### Target volume per atom in crystals of space group Cmcm that contain oxygen

The search looks among 10 crystals of space group Cmcm that contain oxygen for one with a volume per atom of 13.4 Å³ ± 0.3 Å³. Candidates are calculated one by one with r2SCAN+D3(BJ)-ATM in the unnamed code. The mean atomic mass of each candidate is already known and listed below.

```
candidate  mean atomic mass (u)
MgTi2O5                      25
BaZnSO                       63
SrPdS2O                      55
AsPO4                        28
TaPO4                        46
MgZr2O5                      36
VPO4                         24
CaPdS2O                      45
NbPO4                        31
MgGeO3                       29
```

Within crystals of space group Cmcm that contain oxygen, earlier results link a higher mean atomic mass to a larger volume per atom in most cases. Candidates are chosen with this in mind. For MgGeO3, the first candidate, the volume per atom comes out at 9.0 Å³. To bring the value up, CaPdS2O is chosen for its higher mean atomic mass of 45 u. It yields 17.2 Å³. From a straight line through the last two points, the target lies at a mean atomic mass of about 38 u, so MgZr2O5, the nearest remaining candidate at 36 u, is next and gives 13.4 Å³. This crystal meets the target of 13.4 Å³, and the search stops here.